# Screening crystals of space group Amm2 for a target volume per atom

We want to find, among 15 crystals of space group Amm2, one whose volume per atom is 14.8 Å³ to within 0.7 Å³. Each candidate is calculated in turn with PET-MAD-S 1.6 in UPET 0.3.1.

The following table lists the mean atomic mass of all candidates, which is already available.

```
candidate     mean atomic mass (u)
SrCa3Zn2As4                   63.8
MgCd2HgSe4                    95.7
Si3Ge4Sn                      61.7
Pb10Te3Se3S4                 141.0
In4AsP3                       78.4
Al3SiB5                       18.1
CsPbF3                        79.4
Al3InAs4                      61.9
W3MoO12                       52.5
Nb2SiN                        57.0
AlIn3SbP3                     73.3
Al3CoNiCu                     43.7
ZnSn5BiAsP2                  100.5
Si3Ge5                        55.9
TiNbSi4                       42.2
```

To pick candidates, we rely on what earlier results for crystals of space group Amm2 show: those with a higher mean atomic mass mostly also have a larger volume per atom. The search begins with MgCd2HgSe4, at 28.4 Å³. The target lies below this value. The next crystal should have a lower mean atomic mass, and TiNbSi4, at 42.2 u, is chosen. Its result is 14.4 Å³. This is the crystal we were looking for, so the search ends here, after two runs.